This section follows a search for the share of In replaced by Sc that gives InCuO2 (R-3m) a band gap of 0.652 eV, within 0.090 eV, the band gap being calculated with r2SCAN in the unnamed code. At our disposal are runs at the settings 0, 33.3, 66.7 and 100 % and at no others, and it is within this set that the answer has to be found.

Starting at 100 %, one obtains 2.466 eV. The search began at an end of the available settings, where the result proved too high. With every remaining option on the opposite side, the natural next step was 33.3 %, and it produced 1.389 eV. Moving on in the same direction, as the last step did not go far enough, we reach 0 %, where the calculation gives 0.678 eV. The result falls within the tolerance of the target, and the search is complete after three runs.